The share of Ti replaced by Hf at which Ti5Ta3Si8 (Pmm2) reaches a given volume per atom

The task is to find the share of Ti replaced by Hf at which Ti5Ta3Si8 (Pmm2) has a volume per atom of 15.71 Å³, within 0.10 Å³. The runs use PBE in the unnamed code. Only the following settings are available: 0, 20, 60, 80 and 100 %.

The search begins at 80 %, with a result of 16.84 Å³.

This is too high. One run does not show the direction. A second run at 20 % gives 15.68 Å³.

The result is close enough to the target 15.71 Å³. No further run is needed.